## Search of crystals that contain phosphorus for a set value of Young's modulus

Among 12 crystals that contain phosphorus, one with a Young's modulus of 269.9 GPa is wanted, to within 4.0 GPa. The Young's modulus is obtained for each candidate in turn with PET-OMAD-S+D3(BJ), using UPET 0.3.1.

The table below gives the formation energy of each candidate, taken from earlier calculations.

```
candidate      structure  formation energy (eV/atom)
Al2In2SbAs2P          P1                     -0.1845
AlGaIn4P6           P3m1                     -0.2199
Al4AsP3             Amm2                     -0.4689
GaAlP2             P-4m2                     -0.4404
TaNb3P4               Cc                     -1.1355
Al5AsP4              R3m                     -0.4770
AlB5P3N3              Cm                     -0.3843
Al5In3As4P4           P1                     -0.3108
In6SbAs4P             Pm                     -0.0935
Al5GaAs2P4            Cm                     -0.4326
In6Sb2AsP3          P31m                     -0.0557
AlGa7In4As6P6         P1                     -0.2311
```

Earlier results for crystals that contain phosphorus show that those with a higher formation energy mostly have a lower Young's modulus. This trend, which holds for crystals that contain phosphorus, guides the choice of candidates.

The search starts with In6Sb2AsP3, which gives 60.2 GPa.

The result is below the target, which points to a crystal with a lower formation energy. TaNb3P4, whose formation energy is -1.1355 eV/atom, gives 267.6 GPa.

Being within the tolerance, this crystal satisfies the search, and no further candidates are examined.